Screening films that contain tin for a specified surface energy

This record addresses the following question: which of 9 films that contain tin has a surface energy of 1.613 J/m², within 0.050 J/m²? The surface energy is calculated for one candidate at a time with PBEsol in VASP. Each candidate's mean nearest-neighbour distance has already been calculated. The values are given in the table below.

```
candidate       crystal structure   film  mean nearest-neighbour distance (Å)
IrSnO4(110)                I4_1md  6.9 Å                                1.967
Sn4As3(10-11)                R-3m  7.0 Å                                2.744
CdAuSn2(10-10)              P-3m1  7.8 Å                                2.782
Si3SnC4(11-20)               P3m1  4.8 Å                                1.853
Zn2Ni3Sn2(001)               C2/m  4.7 Å                                2.433
InAgSn(11-20)                P3m1  8.7 Å                                2.790
Sn2PbO3(010)               P2_1/m  7.9 Å                                2.162
BaAg2SnS4(010)               I222  7.1 Å                                2.479
PbSnS2(110)                P4/mmm  8.8 Å                                2.801
```

In earlier results for films that contain tin, the surface energy was mostly lower when the mean nearest-neighbour distance was larger. This tendency is used to select among the candidates. Sn4As3(10-11) is taken first. Its surface energy comes out as 0.575 J/m². Since the result is below target, Sn2PbO3(010) is chosen for its smaller mean nearest-neighbour distance of 2.162 Å. It gives 0.465 J/m². The result for Sn2PbO3(010) moved away from the target, contrary to the rule of thumb. The mean nearest-neighbour distance therefore does not determine the outcome alone. Since the result is below target, Si3SnC4(11-20) is chosen for its smaller mean nearest-neighbour distance of 1.853 Å. It gives 2.439 J/m². A linear estimate from the last two results places the target near a mean nearest-neighbour distance of 1.982 Å. The closest remaining candidate is IrSnO4(110), at 1.967 Å, which yields 1.589 J/m². As the result falls within the tolerance, this crystal is the one the search was for.